# Strain along [100] under uniaxial stress required for a target mean nearest-neighbour distance in BaHfGe2Cl (Cc)

For BaHfGe2Cl (Cc), the strain along [100] under uniaxial stress that gives a mean nearest-neighbour distance of 2.703 Å within 0.001 Å is determined with r2SCAN, using VASP. No settings other than -2.4, -1.2, 0, +1.2 and +2.4 % can be used for runs.

The initial calculation is performed at 0 % and yields 2.707 Å. The value obtained so far is too high. Since stretching a crystal usually moves its atoms apart, -1.2 % was run next, and 2.703 Å was obtained. This is within the tolerance, and the search ends after two runs.